This search looked for a crystal among 13 films with (11-20) faces with a surface energy of 0.474 J/m², within 0.040 J/m². The surface energy was computed one candidate at a time, with PET-OMat-S+D3(BJ) in UPET. Before the search, the mean nearest-neighbour distance of each candidate was collected from earlier calculations:

```
candidate        crystal structure   film  mean nearest-neighbour distance (Å)
GaInSb2(11-20)                P3m1  4.5 Å                                2.684
In4AsP2N(11-20)                R3m  8.2 Å                                2.402
Ca2IN(11-20)                  R-3m  5.6 Å                                2.535
GaInN2(11-20)                 P3m1  6.7 Å                                1.956
MgSiN2(11-20)                 P3m1  9.3 Å                                1.770
AlGa4Sb5(11-20)                R3m  4.4 Å                                2.632
ZnS(11-20)                     R3m  7.6 Å                                2.280
Sc3AlN4(11-20)                R-3m  7.8 Å                                2.073
Al2PN(11-20)                   R3m  5.2 Å                                1.970
GaInBiAs(11-20)                R3m  6.7 Å                                2.587
LiInTe2(11-20)                P3m1  6.9 Å                                2.710
AlGa2Sb3(11-20)               P3m1  6.6 Å                                2.666
BeCdSeS(11-20)                 R3m  3.9 Å                                2.167
```

Earlier results for films with (11-20) faces showed that those with a larger mean nearest-neighbour distance mostly had a lower surface energy, and this was used to guide the choice of candidates.

The first candidate was Ca2IN(11-20), with a calculated surface energy of 0.875 J/m². This was too high, so a crystal with a larger mean nearest-neighbour distance was chosen next: LiInTe2(11-20), whose mean nearest-neighbour distance was 2.710 Å. It gave 0.385 J/m². A linear estimate based on the last two results gave a mean nearest-neighbour distance of about 2.678 Å. The closest remaining candidate, GaInSb2(11-20) at 2.684 Å, gave 0.489 J/m². This matched the target of 0.474 J/m², and the search was stopped.